An electron affinity of 5.025 eV, within 0.090 eV, is sought among 12 single layers. For this purpose, the candidates are calculated individually with the unnamed plane-wave code at the r2SCAN level. Structural relaxation was carried out with PBE before the calculations reported here.

The candidates are listed below together with their band gap, taken from earlier calculations.

| candidate | band gap (eV) |
|---|---|
| Sc4Te4SeS | 0.6 |
| MgAu2SiS4 | 2.3 |
| ZnAu2SiS4 | 2.1 |
| Sc4Te5Se | 0.6 |
| PtSe2 | 1.6 |
| FeAu2SiS4 | 0.8 |
| Zn2CuI6 | 0.1 |
| Hf4PtTeSeS8 | 0.5 |
| Au2HgSiS4 | 1.2 |
| Zr4Se7S | 0.8 |
| HfSn2SeS5 | 0.9 |
| Hf4Se7S | 1.0 |

For single layers, a larger band gap has been found in earlier results to go mostly with a smaller electron affinity, and the selection was guided accordingly. A first calculation is performed for Sc4Te5Se and yields an electron affinity of 4.895 eV. Since the value is too low, the search moves to a smaller band gap. For Hf4PtTeSeS8, with 0.5 eV, 5.085 eV is obtained. This is within the tolerance of the target, 5.025 eV, and this crystal is therefore identified as the one sought. The search ended after two runs.